Among 11 crystals of space group P3m1, one with a mean nearest-neighbour distance of 2.4005 Å is wanted. Results within 0.0400 Å count as a match. The mean nearest-neighbour distance comes from PBE+D3(BJ) calculations in VASP, done for one candidate after another.

The table below shows the known mean atomic mass of each candidate.

```
candidate,mean atomic mass (u)
W4Se3S5,94
GaB3PN3,22
NaGaTeSe,75
ScNbSe2S2,60
HfSeS,97
ZrNb4TeSe9,87
AlB5P2N4,17
WSnSe3S,95
WMo3Se3S5,72
TiMo3SeS7,53
GeSnAs2,85
```

We use a trend to guide the search. For crystals of space group P3m1, earlier results link a higher mean atomic mass to a larger mean nearest-neighbour distance in most cases. For the first run, I chose GeSnAs2. Its calculated mean nearest-neighbour distance is 2.5246 Å. This is too high. The next choice is NaGaTeSe, which has a lower mean atomic mass of 75 u. Its result is 2.6809 Å. The result for NaGaTeSe moved away from the target, against the rule of thumb. So the mean atomic mass is not all that counts. The search continues. Since the value is too high, the search moves to a lower mean atomic mass. The next candidate is TiMo3SeS7, with 53 u. It gives 2.4138 Å. The result lies within the tolerance. This crystal is the answer, found after three runs.